The pressure at which the mean nearest-neighbour distance of HfWTeS3 (P3m1) reaches 2.5246 Å, within 0.0005 Å, was determined from r2SCAN+D3(BJ) calculations performed with VASP. The available settings are restricted to 0, 0.5, 1, 1.5 and 2 GPa.

A value of 2.5273 Å resulted from the initial run at 0 GPa.
The value obtained so far was too high. Since pressure usually brings the atoms closer together, the search moved to 0.5 GPa, which gave 2.5247 Å.
The target of 2.5246 Å is thus met within the tolerance, and the search was concluded after two runs.